Task: pick out, from 13 crystals that contain indium, one with a minimum direct gap of 0.7 eV (within 0.1 eV). The minimum direct gap comes from LDA (VWN) runs in FLEUR, one crystal per run. The calculations used structures already relaxed with a different method, PBEsol.

The mean atomic mass of each candidate is known in advance. Here it is.

\begin{tabular}{lr}
\hline
candidate & mean atomic mass (u) \\
\hline
ScAl2InN4 (R3m) & 33.72 \\
GaInP2 (R3m) & 61.62 \\
AlInAsP (P3m1) & 61.92 \\
CrIn6O12 (R-3) & 49.10 \\
Sc2AlInN4 (R-3m) & 35.97 \\
GaInO3 (P6\_3/mmc) & 46.51 \\
GaIn2N3 (P-3m1) & 56.90 \\
YGa2InO6 (R3) & 43.92 \\
Ga3InN4 (P3m1) & 47.50 \\
YScInN3 (Imm2) & 48.45 \\
Y2GaInN4 (R3m) & 52.30 \\
GaInO3 (R3c) & 46.51 \\
Sc3Al2InN6 (P3m1) & 32.31 \\
\hline
\end{tabular}

We use a rule from earlier results for crystals that contain indium. A higher mean atomic mass usually comes with a smaller minimum direct gap. This guides the choice.

We begin with ScAl2InN4. It gives 2.3 eV. Too high. The next candidate should have a higher mean atomic mass. We take GaIn2N3 (56.90 u), which gives 0.7 eV. This crystal meets the target of 0.7 eV. The search is complete.